Screening crystals of space group Pm-3n by maximum zone-centre phonon frequency without LO shift

Calculations with PET-OMat-S in UPET 0.3.1 search 12 crystals of space group Pm-3n for a maximum zone-centre phonon frequency without LO shift of 220.21 cm⁻¹, within 3.00 cm⁻¹, one candidate at a time. Earlier calculations give the volume per atom of each candidate, as the table below lists.

```json
[
  {"candidate": "V3Cu", "volume per atom (Å³)": 13.01},
  {"candidate": "Ti3Cu", "volume per atom (Å³)": 15.55},
  {"candidate": "Ta3Ga", "volume per atom (Å³)": 17.56},
  {"candidate": "TiGe3", "volume per atom (Å³)": 17.15},
  {"candidate": "V3Au", "volume per atom (Å³)": 14.47},
  {"candidate": "Mn3Ga", "volume per atom (Å³)": 11.62},
  {"candidate": "MoGe3", "volume per atom (Å³)": 16.14},
  {"candidate": "Nb3Pt", "volume per atom (Å³)": 17.57},
  {"candidate": "AlW3", "volume per atom (Å³)": 15.66},
  {"candidate": "V3As", "volume per atom (Å³)": 13.23},
  {"candidate": "Ta3Au", "volume per atom (Å³)": 17.93},
  {"candidate": "NbGe3", "volume per atom (Å³)": 17.22}
]
```

The search draws on a trend among crystals of space group Pm-3n: in earlier results, those with a larger volume per atom mostly show a lower maximum zone-centre phonon frequency without LO shift.

1. The search starts with V3Au, whose maximum zone-centre phonon frequency without LO shift comes out at 271.12 cm⁻¹.
2. To bring the result down, the next candidate is NbGe3, whose volume per atom of 17.22 Å³ is larger. It gives 255.89 cm⁻¹.
3. Too high, so we pick a crystal with a larger volume per atom. The choice is Ta3Au, at 17.93 Å³, which gives 219.62 cm⁻¹.

This meets the target of 220.21 cm⁻¹, so this crystal is the one sought.